**Screening crystals that contain aluminium for a wanted band gap**

Out of 13 crystals that contain aluminium, we want the one with a band gap of 2.456 eV within 0.100 eV. The band gap comes from WC calculations in SIESTA, done candidate by candidate. Before these calculations, all structures had been relaxed with PBEsol. Each candidate's mean atomic mass is known in advance and given below.

```json
[
  {"candidate": "AlInO3", "structure": "R32", "mean atomic mass (u)": 37.96},
  {"candidate": "AlTlO2", "structure": "Fd-3m", "mean atomic mass (u)": 65.84},
  {"candidate": "LiAlCo4Se8", "structure": "F-43m", "mean atomic mass (u)": 64.39},
  {"candidate": "AlWCN", "structure": "P3m1", "mean atomic mass (u)": 59.21},
  {"candidate": "SrZrAl2O6", "structure": "I-42m", "mean atomic mass (u)": 32.88},
  {"candidate": "BaAl4", "structure": "I4/mmm", "mean atomic mass (u)": 49.05},
  {"candidate": "AlInO3", "structure": "R3c", "mean atomic mass (u)": 37.96},
  {"candidate": "AlGaO3", "structure": "Cm", "mean atomic mass (u)": 28.94},
  {"candidate": "Al5W", "structure": "P6_322", "mean atomic mass (u)": 53.12},
  {"candidate": "Al3InO6", "structure": "Cm", "mean atomic mass (u)": 29.18},
  {"candidate": "Al3Ni2Ag3", "structure": "P4mm", "mean atomic mass (u)": 65.24},
  {"candidate": "MnAlFe2", "structure": "Heusler", "mean atomic mass (u)": 48.40},
  {"candidate": "AlMo4S8", "structure": "F-43m", "mean atomic mass (u)": 51.33}
]
```

To pick candidates we lean on earlier results for crystals that contain aluminium: those with a higher mean atomic mass mostly have a smaller band gap.

We start with AlWCN, which gives 0.000 eV. The result is below the target. We move to a lower mean atomic mass and pick SrZrAl2O6 (32.88 u), which gives 2.796 eV. Too high. The next candidate is AlInO3 (R32), with a higher mean atomic mass of 37.96 u, and it gives 2.459 eV. This is close enough to the target of 2.456 eV, and the search ends with this crystal after three runs.